Here the goal is a strain normal to the plane of −0.617 % for ZrHfTiN3 (P3m1), within 0.100 %, and the setting to vary is biaxial strain in the (0001) plane. All runs use LDA in VASP. Runs were only possible at -1.6, -0.8, +0.8 and +1.6 %, so the answer is limited to those points.

Starting at −1.6 %, the result is 1.312 %. So far the result is too high, and a crystal that is stretched in a plane usually gets thinner across it. That points to −0.8 %, and running it gave 0.646 %. A straight line through the last two runs reaches the target at about +0.72 %. The nearest available setting is +0.8 %, which gives −0.634 %. This one is within tolerance: −0.634 % at +0.8 %. That makes three runs in all.

Here are all the runs described above, in the order I made them:

| strain (%) | normal strain (%) |
|---|---|
| −1.6 | 1.312 |
| −0.8 | 0.646 |
| 0.8 | −0.634 |